Calculations with r2SCAN in GPAW determine the biaxial strain in the (010) plane at which the band gap of AlGaIn6S8 (Amm2) comes to 0.99 eV, within 0.01 eV. Settings other than -2.4, -1.2, 0, +1.2 and +2.4 % are not available.

The search begins at 0 %, giving 0.92 eV. Since the result is too low and the direction is not yet known, a second run at +1.2 % follows, giving 0.96 eV.

A straight line through the last two runs reaches the target at about +2.1 %. The nearest available setting, +2.4 %, gives 0.99 eV. This meets the target within the tolerance, and no further runs are needed.